## Matching a required density among crystals that contain gallium

Calculations with rev-vdW-DF2 in VASP, made for one candidate at a time, are to find which of 8 crystals that contain gallium has a density of 4.86 g/cm³, within 0.09 g/cm³. The mean atomic mass of each candidate is already known and is listed below.

```
candidate          mean atomic mass (u)
Ga2SbCl (P-6m2)                   74.16
NaGaSeS (R3m)                     50.94
KGaO2 (P4/mmm)                    35.20
GaInBr2Cl2 (C2/m)                 69.21
GaPN2 (P-62m)                     32.18
MgGa2H8 (P-3m1)                   15.62
GaB5P2N4 (Cm)                     20.15
GaInSe2 (P-3m1)                   85.62
```

Since earlier results for crystals that contain gallium mostly pair a higher mean atomic mass with a higher density, the candidates are chosen accordingly.

GaB5P2N4 is taken first, with a result of 2.62 g/cm³. This is too low, so a crystal with a higher mean atomic mass comes next: GaInBr2Cl2, with a mean atomic mass of 69.21 u. It gives 4.27 g/cm³. Since the value is too low, GaInSe2 is chosen next for its higher mean atomic mass of 85.62 u. It yields 5.18 g/cm³. A straight line through the last two results puts the target at a mean atomic mass of about 79.85 u. Among the crystals left, Ga2SbCl comes nearest, with 74.16 u, and it gives 4.31 g/cm³. After four runs, the search closes without a crystal of the required kind. The rule applied throughout, together with the values obtained, points to a mean atomic mass between 74.16 u and 85.62 u, yet no remaining candidate lies in that range. Of the computed crystals, GaInSe2 comes nearest, with 5.18 g/cm³.